Among 12 crystals of space group R-3m, one is sought whose maximum zone-centre phonon frequency without LO shift lies within 20.0 cm⁻¹ of 572.9 cm⁻¹. Candidates are calculated one after the other, using PET-MAD-S 1.6 in UPET.

For each candidate, the mean nearest-neighbour distance is known from earlier calculations. The values follow.

| candidate | mean nearest-neighbour distance (Å) |
|---|---|
| ZrV3C4 | 2.133 |
| ZnPb3S4 | 2.838 |
| AgBiSe2 | 2.899 |
| Li4CuF5 | 2.024 |
| Ag4AsH | 2.259 |
| Hf3Ti4N7 | 2.177 |
| NaInF4 | 2.172 |
| Hf2Mo2CN3 | 2.214 |
| SrHgTe2 | 3.169 |
| Cd2AsI | 2.888 |
| YIn4N5 | 2.342 |
| SnPbSe2 | 3.042 |

Earlier data on crystals of space group R-3m link the mean nearest-neighbour distance to the maximum zone-centre phonon frequency without LO shift. A larger mean nearest-neighbour distance there mostly means a lower maximum zone-centre phonon frequency without LO shift. This directs the search. Starting with ZrV3C4 gives 752.3 cm⁻¹. This is too high. A crystal with a larger mean nearest-neighbour distance is next: YIn4N5, with 2.342 Å. It gives 581.2 cm⁻¹. That is close enough to 572.9 cm⁻¹. This crystal is the one looked for.